# Picking out one of the crystals that contain potassium by its elastic constant C11

This search asks which of 12 crystals that contain potassium reaches an elastic constant C11 of 16 GPa, within 3 GPa. We use PBEsol in Quantum ESPRESSO and calculate one candidate at a time.

The table below lists the mean nearest-neighbour distance for each candidate, taken from earlier calculations.

```
candidate	mean nearest-neighbour distance (Å)
K2PtCl4 (P4/mmm)	2.55
K5ICl4 (R-3m)	3.16
CsKTe (half-Heusler)	3.67
K2PtH6 (Fm-3m)	1.92
K2S (antifluorite)	3.17
K3Bi (Fm-3m)	3.70
KCu4S3 (P4/mmm)	2.42
KLiS (P4/nmm)	2.72
K2TaNbO6 (Fm-3m)	2.15
K3Sb (Fm-3m)	3.61
KMgSb (P4/nmm)	3.13
K2Pt (antifluorite)	3.22
```

A useful guide here comes from earlier results for crystals that contain potassium. In these, a larger mean nearest-neighbour distance is mostly found together with a lower elastic constant C11, and we chose candidates accordingly. First we calculate K2PtH6, which gives 30 GPa. The result is above the target. Following the rule of thumb, we turn to a larger mean nearest-neighbour distance and try K2TaNbO6 (2.15 Å), which gives 436 GPa. The result for K2TaNbO6 moved away from the target, against the rule of thumb. So the mean nearest-neighbour distance is not all that counts, and we continue the search. We need to bring the value down, so the next crystal should have a larger mean nearest-neighbour distance. We pick CsKTe (3.67 Å) and get 21 GPa. If the result changes linearly with the mean nearest-neighbour distance through the last two points, the target lies at about 3.69 Å. We therefore take K3Bi, whose mean nearest-neighbour distance of 3.70 Å is the closest left, and get 16 GPa. This is the crystal we were looking for, so the search ends here after four runs.